We calculate the density of La2ScAlO6 (I4/m) with r2SCAN in VASP 6.6.1 at several values of the biaxial strain in the (001) plane, and stop when it reaches 5.981 g/cm³ within 0.010 g/cm³. We restrict the search to 0, +1, +2 and +3 %, since the setup allows runs at these settings only.

The first result is 6.154 g/cm³, at 0 %.

The last run leaves the value too high. It is known that stretching a crystal usually lowers its density. Accordingly, the next run takes +1 %, giving 6.070 g/cm³.

A straight line through the last two runs reaches the target at about +2.1 %. The nearest available setting is +2 %, and it gives 5.987 g/cm³.

The value is close enough to 5.981 g/cm³, so no further runs follow.